Calculations with LDA in VASP search 15 films that contain magnesium for an electron affinity of 3.16 eV, within 0.20 eV, one candidate at a time. All calculations start from structures that r2SCAN had already relaxed.

Earlier calculations give the band gap of each candidate, as the table below lists.

\begin{tabular}{lrrr}
\hline
candidate & crystal structure & film & band gap (eV) \\
\hline
MgZnTe2(11-20) & R3m & 8.8 Å & 1.96 \\
MgSiN2(11-20) & R-3m & 8.5 Å & 2.45 \\
MgCdTe2(11-20) & P3m1 & 4.6 Å & 2.49 \\
BaMgC2O6(11-20) & R-3m & 7.5 Å & 3.73 \\
MgV2O6(010) & C2/m & 6.9 Å & 2.63 \\
MgHgTe2(11-20) & R3m & 9.2 Å & 1.23 \\
MgZn2Te3(100) & Imm2 & 4.4 Å & 2.46 \\
MgBi2O6(100) & P4\_2/mnm & 7.3 Å & 0.78 \\
MgBe2As2(11-20) & P-3m1 & 11.3 Å & 0.76 \\
MgSb2O6(100) & P4\_2/mnm & 9.5 Å & 1.75 \\
Mg2Zn2SeS3(11-20) & P3m1 & 9.9 Å & 2.30 \\
MgZn2N2(11-20) & P-3m1 & 9.9 Å & 0.45 \\
MgGa2SiN4(100) & I-42m & 11.4 Å & 0.20 \\
Ba2MgSO6(110) & Fm-3m & 11.0 Å & 1.16 \\
MgZnO2(110) & P4/mmm & 12.7 Å & 1.33 \\
\hline
\end{tabular}

Earlier results for films that contain magnesium show that those with a larger band gap mostly have a smaller electron affinity, and this guides the choice of the next candidate.

For the first candidate, MgZnTe2(11-20), the calculation gives 3.74 eV. To bring the result down, the next candidate is Mg2Zn2SeS3(11-20), whose band gap of 2.30 eV is larger. It gives 3.73 eV. Since the value is too high, the search moves to MgV2O6(010), whose band gap is larger at 2.63 eV. Its result is 5.27 eV. Against expectation, MgV2O6(010) lands further from the target. The band gap alone does not govern the result, so we keep searching. To bring the result down, the next candidate is BaMgC2O6(11-20), whose band gap of 3.73 eV is larger. It gives 2.97 eV. The search therefore ends with this crystal, after four runs.